**Screening crystals of space group Cmc2_1 by formation energy**

The task is to pick from 8 crystals of space group Cmc2_1 the one whose formation energy is -0.6318 eV/atom, to within 0.0400 eV/atom. Each candidate in turn is calculated with PBE+D3(BJ), using GPAW 26.7.0.

The mean nearest-neighbour distance of every candidate is known from earlier calculations. The table lists them.

| candidate | mean nearest-neighbour distance (Å) |
|---|---|
| HfSiTe4 | 2.694 |
| ZrTiTe4 | 2.745 |
| CrI2 | 2.746 |
| MoTeC | 2.200 |
| HfGeTe4 | 2.739 |
| WTeC | 2.222 |
| ZrPbTe4 | 2.878 |
| ZrGeTe4 | 2.739 |

Earlier results for crystals of space group Cmc2_1 link the two properties: a larger mean nearest-neighbour distance usually means a lower formation energy. We use this to choose.

1. The first calculation, for HfSiTe4, gives a formation energy of -0.4379 eV/atom.
2. That is too high. So we take a crystal with a larger mean nearest-neighbour distance: CrI2, at 2.746 Å. It gives -0.6124 eV/atom.

This crystal fits. No further candidate is needed.